**Heat capacity at 300 K screening across crystals that contain carbon**

Sought: a crystal, out of 13 crystals that contain carbon, whose heat capacity at 300 K is within 0.10 J/(K·mol of atoms) of 18.39 J/(K·mol of atoms). Method: PET-OMAD-S. Program: UPET. One candidate per run. Table: mean nearest-neighbour distance of the candidates, from earlier calculations.

| candidate | structure | mean nearest-neighbour distance (Å) |
|---|---|---|
| Sc6In2CN | Fm-3m | 2.4099 |
| Sc6InSnC2 | Fm-3m | 2.4313 |
| Si4Ge3C | P-43m | 2.1350 |
| SiGe3C4 | P-43m | 1.9292 |
| Hf2TaC3 | P-3m1 | 2.2597 |
| ZrTi3C4 | Pm-3m | 2.2055 |
| ZrNb3C4 | Pm-3m | 2.2502 |
| HfNb3C4 | Pm-3m | 2.2434 |
| Zr2CN | P4/mmm | 2.3035 |
| ZrMoC2 | P-6m2 | 2.2041 |
| TiNb3C4 | Pm-3m | 2.2079 |
| Hf2NbC2N | I4mm | 2.2432 |
| HfTaNbC3 | I4mm | 2.2180 |

The selection uses a trend seen in earlier results for crystals that contain carbon: a larger mean nearest-neighbour distance mostly comes with a higher heat capacity at 300 K.

First, Hf2NbC2N is calculated, giving 19.20 J/(K·mol of atoms). This is too high, so a crystal with a smaller mean nearest-neighbour distance is next: ZrTi3C4, with a mean nearest-neighbour distance of 2.2055 Å. It gives 18.34 J/(K·mol of atoms). This meets the target within the tolerance, and the search among the crystals ends here.